## The band gap of RbHO (P2_1/m) as the biaxial strain in the (010) plane is varied

Using GPAW and PBEsol, we look for the biaxial strain in the (010) plane at which the calculated band gap of RbHO (P2_1/m) equals 3.248 eV, allowing a deviation of 0.006 eV. Only -0.75, 0, +0.75 and +1.5 % are available as settings for the runs, and any answer must be chosen from among them.

At 0 %, where we start, the calculation gives 3.207 eV.

Because the result is too low and a single run says nothing about the direction, we add a run at +0.75 %. The result is 3.161 eV.

If we draw a straight line through the two most recent results, it meets the target near -0.67 %. We therefore run at -0.75 %, the closest setting we can use, and get 3.245 eV.

That is close enough to the target of 3.248 eV, and the search stops after three runs.